Which of the crystals of space group P-3m1 has the wanted maximum lasting d-shell moment

Which of 9 crystals of space group P-3m1 has a maximum lasting d-shell moment of 0.17 μB, within 0.01 μB? We calculate the maximum lasting d-shell moment one candidate at a time with PBEsol+DMFT in w2dynamics 1.1.5 on the bands of Quantum ESPRESSO 7.5. The structures come from a prior relaxation with r2SCAN. DMFT describes the paramagnet at 600 K. For each candidate, the table gives the maximum instantaneous d-shell moment known from earlier calculations.

\begin{tabular}{lr}
\hline
candidate & max. instantaneous moment of a d shell (μB) \\
\hline
Ti3PO2 & 1.6 \\
Ti3NO2 & 1.6 \\
Ti3SbO2 & 1.6 \\
Ti3AsO2 & 1.6 \\
NiAuSn2 & 1.0 \\
Al3NiCu2 & 0.9 \\
CoAuSn2 & 1.4 \\
TiAlWC & 1.6 \\
Zr2RuN3 & 1.3 \\
\hline
\end{tabular}

To choose candidates, we use a trend from earlier results: among crystals of space group P-3m1, a larger maximum instantaneous d-shell moment mostly comes with a larger maximum lasting d-shell moment. The first candidate is NiAuSn2, and its maximum lasting d-shell moment comes out as 0.06 μB. That is too low, so we take a crystal with a larger maximum instantaneous d-shell moment: Zr2RuN3, with 1.3 μB. It gives 0.00 μB. With Zr2RuN3, the value moves the wrong way, which shows that the maximum instantaneous d-shell moment is not the only factor. We keep searching. Since the value is too low, we choose Ti3PO2, with a larger maximum instantaneous d-shell moment of 1.6 μB, and obtain 0.39 μB. A linear estimate from the last two results suggests a maximum instantaneous d-shell moment of roughly 1.4 μB. The closest remaining candidate is CoAuSn2 (1.4 μB), which yields 0.17 μB. The result satisfies the target 0.17 μB, so the search ends here. It takes four runs.